A series of r2SCAN+rVV10 calculations with VASP was used to identify the pressure at which the volume per atom of CaMn2AsP (P3m1) comes to 20.26 Å³, within 0.10 Å³. Calculations are available only at the following settings: 0, 2, 4 and 8 GPa.

The search started at 2 GPa with a result of 19.71 Å³.

It is known that pressure lowers the volume per atom. As the value so far was too low, the search moved to 0 GPa, where the result was 20.33 Å³.

The tolerance is thus satisfied, and the search terminates after two runs.